## Matching a wanted electron affinity across films that contain niobium

Target: an electron affinity of 4.3 eV within 0.2 eV, among 10 films that contain niobium. Each candidate is calculated in turn with LDA in Quantum ESPRESSO. Earlier calculations give the band gap of each candidate:

```
candidate         crystal structure                    film  band gap (eV)
Li2NbBiO6(11-20)                R-3                   5.1 Å          1.222
LiNbO3(0001)                    R-3                   9.2 Å          4.037
NbAlO4(010)                    Cmmm                   9.7 Å          1.426
NbSiC2(10-10)                P6_3mc                   5.5 Å          0.000
KLiNb2O6(0001)                    –   9 Å, K at the surface          3.191
TaNbO5(100)                  Pmn2_1                   9.5 Å          2.075
LiNb2HO6(0001)                    –   9 Å, H at the surface          3.419
NaLiNb2O6(0001)                   –  9 Å, Na at the surface          4.030
Li2TaNbN4(010)                 C2/m                   6.1 Å          1.494
NaNbO3(11-20)                   R3c                   5.4 Å          3.381
```

Earlier results for films that contain niobium show that a larger band gap mostly goes with a smaller electron affinity. This guides the choice of candidates. Starting with NbSiC2(10-10): electron affinity 5.2 eV. The value is above the target, so the next candidate has a larger band gap. This is NbAlO4(010) (1.426 eV), which gives 5.9 eV. Contrary to the rule of thumb, NbAlO4(010) moved the result away from the target. Something besides band gap matters here. The search goes on. Since the result exceeds the target, the next candidate should have a larger band gap. This is KLiNb2O6(0001) (3.191 eV), which gives 0.5 eV. The last two results, joined linearly, point to a band gap of about 1.949 eV. Of those left, TaNbO5(100) is closest (2.075 eV). Result 4.4 eV. Close enough to 4.3 eV, so this is the crystal sought.